# How to find the biaxial strain in the (0001) plane that gives Mo4SeS7 (P3m1) a wanted minimum direct gap

At which biaxial strain in the (0001) plane does the minimum direct gap of Mo4SeS7 (P3m1) reach 1.46 eV, within 0.01 eV? We answer this with calculations using PBE+D3(BJ) in VASP. Runs are available at -1.5, -1, -0.5 and 0 % and at no other settings.

To begin, we try 0 %. The result is 1.26 eV. The value from the first run, made at the end of the range, is too low. The remaining settings all lie on one side, so -1 % comes next. It yields 1.39 eV. The straight line through our last two points crosses the target near -1.54 %. Running at -1.5 %, the closest setting, gives 1.46 eV. That is within the tolerance, and no further runs are needed.